Finding a crystal with a chosen estimated Vickers hardness among crystals that contain aluminium

Which of 10 crystals that contain aluminium has an estimated Vickers hardness of 5.00 GPa, to within 0.30 GPa? We calculate the estimated Vickers hardness for one candidate at a time, using PBEsol in VASP 6.6.1. For each candidate, the formation energy has been calculated before, and we gather these values in the table below.

```
candidate    structure  formation energy (eV/atom)
Al4AsP3          P-43m                       -0.53
AlGaIn2N4        P-42m                       -0.49
AlGeP             P3m1                       -0.33
Al4SbAs3         P-43m                       -0.33
Al5AsP4            I-4                       -0.54
Al4Sb3As          P3m1                       -0.16
Al4Sb3P            R3m                       -0.17
AlGaB2N4          P3m1                       -0.84
Al3AsP2          P-4m2                       -0.52
Al3GaSb2As2       Pmm2                       -0.22
```

For crystals that contain aluminium, earlier results indicate that formation energy and estimated Vickers hardness mostly run against each other. A higher formation energy tends to mean a smaller value of estimated Vickers hardness, and we let this steer the search.

First we calculate Al3AsP2 and obtain an estimated Vickers hardness of 6.58 GPa. The value lies above the target, so the next candidate should have a higher formation energy. We take AlGaIn2N4, with -0.49 eV/atom, and obtain 11.47 GPa. This time the rule of thumb fails: AlGaIn2N4 lies further from the target than before, so the formation energy cannot be all that counts. The search continues. We are above the target and therefore move to a higher formation energy. For Al3GaSb2As2, at -0.22 eV/atom, we find 5.11 GPa. We have therefore found the crystal we were looking for, after three runs in total.